The biaxial strain in its plane is varied until the minimum direct gap of Ge2TeSe (single layer) lies within 0.03 eV of 1.17 eV. The minimum direct gap is obtained with evGW0@PBEsol in VASP. All crystal structures had previously been relaxed using PBEsol. Only the settings -1.5, -0.75, 0, +0.75 and +1.5 % are available for calculation.

The search starts at 0 %, which gives 1.03 eV. The result is below the target. A second run at +0.75 % is needed to find the direction. It gives 1.16 eV. This result matches the target of 1.17 eV within the tolerance. The search ends here, after two runs.